**Screening crystals that contain manganese for a chosen mean nearest-neighbour distance**

Out of 12 crystals that contain manganese, which one has a mean nearest-neighbour distance of 2.59 Å within 0.02 Å? Candidates are calculated one at a time with PW91 in VASP 6.6.1 to answer this. For all candidates the mean atomic mass is known in advance, as shown in the following table.

\begin{tabular}{lrr}
\hline
candidate & structure & mean atomic mass (u) \\
\hline
MnZnSe2 & R3m & 69.6 \\
MnHgSe2 & R3m & 103.4 \\
MnAu & CsCl type & 126.0 \\
MnWF6 & R-3 & 44.1 \\
Na2MnZnO4 & P-6m2 & 28.8 \\
MnCdSe2 & R3m & 81.3 \\
Mn6AuIr & P-6m2 & 89.9 \\
Mn3GaC & Pm-3m & 49.3 \\
MnCr2O4 & spinel & 31.8 \\
CsMn2P2 & I4/mmm & 60.9 \\
MnAl2Co & P4/mmm & 42.0 \\
VMnCr4O8 & F-43m & 31.6 \\
\hline
\end{tabular}

The choice of candidates is guided by earlier results for crystals that contain manganese, in which a higher mean atomic mass has mostly gone together with a larger mean nearest-neighbour distance. MnZnSe2 was calculated first and gives a mean nearest-neighbour distance of 2.50 Å. Being too low, this calls for a candidate with a mean atomic mass that is higher. Mn6AuIr, at 89.9 u, gives 2.43 Å. The result for Mn6AuIr moved away from the target, against the rule of thumb, so the mean atomic mass is evidently not all that matters. The search continues regardless. Being too low, this calls for a candidate with a mean atomic mass that is higher. MnHgSe2, at 103.4 u, gives 2.58 Å. Since this meets the target value 2.59 Å, the search is finished.